## Dependence of the band gap of SnO2 (rutile) on biaxial strain in the (001) plane

The question is at which biaxial strain in the (001) plane the band gap of SnO2 (rutile) comes to 0.551 eV to within 0.010 eV. It is answered by calculations with PBE in VASP. No setting other than 0, +0.75, +1.5 and +2.25 % can be used in the runs.

At +1.5 % the first result is 0.526 eV. The result lies below the target. A single run cannot indicate the direction of change, so a second is made at 0 %, returning 0.635 eV. Since the target falls between the values at 0 % and +1.5 %, +0.75 % is chosen next and yields 0.578 eV. Settings +0.75 % and +1.5 % are neighbours, and the target of 0.551 eV lies between their results. Neither result is acceptable. The closest is that for +1.5 %, namely 0.526 eV, and linear interpolation between the two suggests the target would be met at about +1.14 %.